## What pressure gives K6Si2O7 (P2_1/c) the minimum direct gap we want?

The question here is which pressure brings the minimum direct gap of K6Si2O7 (P2_1/c) to 4.11 eV, within 0.06 eV. We answer it with PBE+D3 calculations in SIESTA. The atomic positions and cell shapes come from an earlier relaxation with r2SCAN. Only 0, 4, 8 and 16 GPa are available as settings for the runs.

We start at 0 GPa and get 3.74 eV.
The opening run sat at one end of the range of settings, and its value was too low. With only one direction left to explore, we move to 4 GPa, which produces 4.14 eV.
That is within the tolerance, so the search ends here after two runs.